Let us ask at what isotropic strain the shortest interatomic distance of La2O3 (P-3m1) equals 2.247 Å, allowing a tolerance of 0.003 Å. The answer comes from calculations with PBEsol, made in the unnamed plane-wave code. Calculations are available only at the following settings: -5.33, -4.99, -4.04, -3.31 and 0 %.

We begin at 0 % and obtain 2.349 Å. It helps here to recall that stretching the lattice lengthens the bonds. The value obtained so far is too high, so the next run uses -3.31 %, on the side this indicates, and yields 2.281 Å. A linear estimate from the last two runs places the target near -4.97 %. We take the nearest available setting, -4.99 %, and obtain 2.248 Å. With this result inside the tolerance, the search is complete. It took three runs.